The task was to find a crystal with a volume per atom of 12.1 Å³, within 0.5 Å³, among 14 crystals that contain fluorine. Calculations used MACE-MPA-0+D3(BJ) in MACE, one crystal after another.

The mean atomic mass was already known for every candidate. It is listed below.

```
candidate,structure,mean atomic mass (u)
CsRbMnHgF6,P4_2/mmc,58.79
BrF3,Cmc2_1,34.22
YF3,Immm,36.48
ZnF2,rutile,34.46
BaClF,P4/nmm,63.93
Rb2KFeF6,Fm-3m,37.99
KMgF3,cubic perovskite,24.08
NaZnCO3F,P-6m2,23.91
K2Pb3C3O9F2,P6_3/mmc,48.31
KVF3,cubic perovskite,29.41
BaLiF3,cubic perovskite,40.25
K2SiF6,Fm-3m,24.47
CsTlBrF2,Imm2,91.04
NbCrF6,I4/mmm,32.36
```

Among crystals that contain fluorine, a higher mean atomic mass had mostly gone with a larger volume per atom in earlier results. We used this to choose. YF3 was calculated first. The volume per atom was 15.6 Å³. The result was above the target. We chose NaZnCO3F, whose mean atomic mass was lower at 23.91 u. It gave 11.8 Å³. That result lay within the tolerance. This was the crystal looked for, found after two runs.